To find the biaxial strain in the (0001) plane that gives Cs6Cl4O (R-3c) a minimum direct gap of 3.345 eV (within 0.007 eV), I ran a series of HSE06@PBE calculations in GPAW. All structures used here come from an earlier relaxation with PBE. Only the following settings can be run: -2, -1, 0, +1 and +2 %.

A first run at −1 % comes out at 3.377 eV.

That is too high, and from one run alone it is not clear which way to go, so a second run is made at +1 %. It gives 3.303 eV.

Fitting a straight line to the last two runs gives roughly −0.1 %. Taking the nearest available setting, 0 %, the result is 3.340 eV.

That falls within the tolerance around the target, which ends the search.

For reference, the table below lists every run from above in the order they were run.

| strain (%) | minimum direct gap (eV) |
|---|---|
| −1 | 3.377 |
| 1 | 3.303 |
| 0 | 3.340 |